### Adjustment of thickness of a film with (110) faces to reach a chosen mean nearest-neighbour distance for LiCl (rock salt)

For LiCl (rock salt), the thickness of a film with (110) faces is sought at which the mean nearest-neighbour distance comes to 2.3662 Å, with a tolerance of 0.0070 Å. Each run uses PBEsol as implemented in VASP. The available runs are restricted to the settings 3.6, 7.2, 10.7 and 14.3 Å.

The initial run is made at 14.3 Å and gives 2.4393 Å. Because the initial run was made at the extreme setting and its value was too high, the search could continue in one direction only. At 10.7 Å the value is 2.4110 Å. The last change went the right way but fell short, so the next run is made further on, at 7.2 Å. It gives 2.3648 Å. The result agrees with the target of 2.3662 Å within the tolerance, so no further run is needed.